Among 14 crystals of space group P4/mmm that contain oxygen, one with a volume per atom of 12.78 Å³ (tolerance 0.20 Å³) is wanted. Candidates are calculated singly with PBEsol in VASP 6.6.1. For all candidates, the mean atomic mass is known in advance:

```json
[
  {"candidate": "Ca3MgO4", "mean atomic mass (u)": 26.07},
  {"candidate": "ScV2AgO6", "mean atomic mass (u)": 35.07},
  {"candidate": "LuTaGe2O6", "mean atomic mass (u)": 59.72},
  {"candidate": "SrAgO2", "mean atomic mass (u)": 56.87},
  {"candidate": "BaSc2ZrO6", "mean atomic mass (u)": 41.45},
  {"candidate": "Ba2TaBiO6", "mean atomic mass (u)": 76.06},
  {"candidate": "Sr3ZrHf2O9", "mean atomic mass (u)": 57.00},
  {"candidate": "MgScNO", "mean atomic mass (u)": 24.82},
  {"candidate": "CaTi2ZnO6", "mean atomic mass (u)": 29.72},
  {"candidate": "CsLaTi2O6", "mean atomic mass (u)": 46.35},
  {"candidate": "Ba2FeSnO6", "mean atomic mass (u)": 54.52},
  {"candidate": "KNb2BiO6", "mean atomic mass (u)": 52.99},
  {"candidate": "K2ZrWO6", "mean atomic mass (u)": 44.93},
  {"candidate": "NaZr2BiO6", "mean atomic mass (u)": 51.04}
]
```

Among crystals of space group P4/mmm that contain oxygen, a higher mean atomic mass has mostly gone with a larger volume per atom in earlier results. The search uses this to pick candidates. First, NaZr2BiO6 is calculated, giving a volume per atom of 13.76 Å³. That is too high, so a crystal with a lower mean atomic mass comes next: K2ZrWO6, with a mean atomic mass of 44.93 u. It gives 13.21 Å³. A straight line through the two latest results suggests a mean atomic mass of about 40.15 u. The next run is for BaSc2ZrO6, at 41.45 u, and gives 12.74 Å³. It is the crystal that was looked for, found after three runs.